Crystals that contain zirconium: crystal with a given band gap

Target: a band gap of 1.3 eV within 0.1 eV. Candidates: 14 crystals that contain zirconium. Calculations: r2SCAN+rVV10, the unnamed code, one at a time.

Earlier calculations give the following values of volume per atom for the candidates.

| candidate | volume per atom (Å³) |
|---|---|
| Zr3HfSe12 (Cm) | 24.0 |
| ZrSi3O8 (Cmmm) | 9.0 |
| ZrNi (Cmcm) | 16.4 |
| ZrTiS4 (P2_12_12) | 20.6 |
| ZrSnSe4 (P-3m1) | 26.0 |
| ZrPtGe2 (P4/nmm) | 17.2 |
| ZrTi3O8 (Cmmm) | 10.9 |
| ZrHfO4 (Pmmn) | 11.1 |
| Sr2ZrGeO6 (Amm2) | 12.8 |
| CaZr2PbO6 (Pmm2) | 14.2 |
| ZrPdSi2Ge2 (C2) | 16.4 |
| ZrTiN2Cl2 (Pmm2) | 18.1 |
| ZrRuSi2Ge2 (C2) | 15.2 |
| ZrSn2Pb3O9 (Pmm2) | 13.9 |

Earlier results for crystals that contain zirconium show that those with a larger volume per atom mostly have a smaller band gap. This guides the choice among the candidates. First, Sr2ZrGeO6. Result: 3.2 eV. The result exceeds the target. Next: ZrTiN2Cl2, whose volume per atom is larger (18.1 Å³). Result: 1.3 eV. This meets the target of 1.3 eV, so the search ends with this crystal.